Among 11 point defects in crystals that contain niobium, the aim is to find one whose change in volume per atom is 1.681 %, within 0.100 %. Each candidate is calculated in turn with PBE+D3(BJ) using GPAW. The following values of distance to the site's neighbours come from earlier calculations on the candidates.

```
candidate    crystal structure                                                              defect  mean distance to neighbours (Å)
TiNbSn2S8                 P3m1                                          In-doped, cell of 36 atoms                            2.578
NbWTeS3                   P3m1                                          Se-doped, cell of 24 atoms                            2.572
NbVSe4                   P-6m2                                          Mo-doped, cell of 24 atoms                            2.540
NbW3S8                   P-6m2                                          Sb-doped, cell of 36 atoms                            2.767
NbWSe2S2                  Pmm2                                                              25% Cl                            2.477
Nb2Se3S                   P3m1                                          As-doped, cell of 24 atoms                            2.560
NbMoSe3S                  P3m1                                                              25% Ta                            2.522
NbS2                 CdI2 type  Br-doped, +1% biaxial strain in the (0001) plane, cell of 27 atoms                            2.718
NbSnS4                   P-3m1                                          Ga-doped, cell of 24 atoms                            2.454
Ta3NbSe8                 P-6m2                                                             12.5% I                            2.809
Nb2Mo2Se3S5               P3m1                                                            16.7% Sb                            2.995
```

Among point defects in crystals that contain niobium, a larger distance to the site's neighbours has mostly gone with a larger change in volume per atom in earlier results, and the search uses this as a guide.

First, NbMoSe3S with 25% Ta is calculated. Its change in volume per atom is 0.099 %.

That is too low, so a crystal with a larger distance to the site's neighbours comes next: Br-doped NbS2, whose distance to the site's neighbours is 2.718 Å. It gives 1.661 %.

This crystal is the one that was looked for, so the search ends after two runs.